# Searching crystals that contain tin for a target density

The aim is to find, among 12 crystals that contain tin, one whose density is 7.637 g/cm³ to within 0.200 g/cm³. Each candidate is calculated in turn with PET-OMat-S, using UPET.

The mean atomic mass of each candidate is known beforehand and is shown below.

| candidate | mean atomic mass (u) |
|---|---|
| TlSn2SbO6 (Amm2) | 66 |
| MgSnSe2 (R-3m) | 75 |
| Hg4SnTeSe4 (R3m) | 136 |
| GeSn3O8 (P2) | 46 |
| CuSn (P6/mmm) | 91 |
| ZnNiSn8 (C222) | 107 |
| BaFe2SnO6 (P4/mmm) | 46 |
| CsSnF3 (cubic perovskite) | 62 |
| In2NiSnO6 (P-6m2) | 50 |
| LiTiSnBiO6 (R3) | 48 |
| Hf2Fe4SnC (P4/mmm) | 89 |
| Li2AlGa2Sn (Cm) | 50 |

Past results for crystals that contain tin point the way: a higher mean atomic mass has mostly come with a higher density, and the choice follows from that. The search begins with GeSn3O8. Its density is 6.618 g/cm³. Too low a value calls for a higher mean atomic mass. The candidate TlSn2SbO6, with 66 u, is calculated next and gives 7.617 g/cm³. That fits the target of 7.637 g/cm³, so this crystal is the answer.